Here we search among 13 crystals that contain aluminium for a Debye temperature of 383.1 K. A result within 10.0 K counts as a match. We calculate the candidates one after another with MACE-MPA-0 in MACE 0.3.16.

Earlier calculations give us the volume per atom of every candidate. These values are collected in the following table.

```
candidate      structure  volume per atom (Å³)
ErAl2        cubic Laves                  20.0
Ti2AlGa             Cmmm                  15.9
AlFe3N4              R3m                  10.1
NbAlTe2            P-3m1                  24.2
Ti2Ta2AlRu5         Amm2                  14.9
Al6RhIr5          P4/mmm                  13.6
AlGa3SbP3           P3m1                  23.1
AlGaIn2Sb4           R3m                  32.9
Al3NiCuRu3          Amm2                  13.1
Al3NiCuRh           Amm2                  13.3
TiAlCu              I4mm                  14.4
ZrHfAl4O10          Amm2                  11.4
AlFeCo2          Heusler                  11.7
```

Among crystals that contain aluminium, a larger volume per atom mostly goes together with a lower Debye temperature, as earlier results show. This gives us a useful hint for choosing the next candidate.

Our first choice is NbAlTe2, and the calculation gives 224.6 K. Too low. So the next pick has a smaller volume per atom. Ti2Ta2AlRu5, with 14.9 Å³, gives 396.4 K. The last two results define a straight line, and that line meets the target at a volume per atom of about 15.6 Å³. Of the remaining candidates, Ti2AlGa, with 15.9 Å³, is the best match. It gives 495.9 K. Here the rule of thumb fails: Ti2AlGa takes us away from the target. The volume per atom is a useful guide, but not the only thing that counts. We go on to the next step. To bring the value down, a crystal with a larger volume per atom is needed. AlGa3SbP3, with a volume per atom of 23.1 Å³, gives 339.3 K. A straight line through the last two results puts the target at a volume per atom of about 21.1 Å³. Of the candidates left, ErAl2 comes nearest, with 20.0 Å³, and it gives 377.3 K. This matches the target of 383.1 K, so this crystal is the one we were looking for. The search took five runs.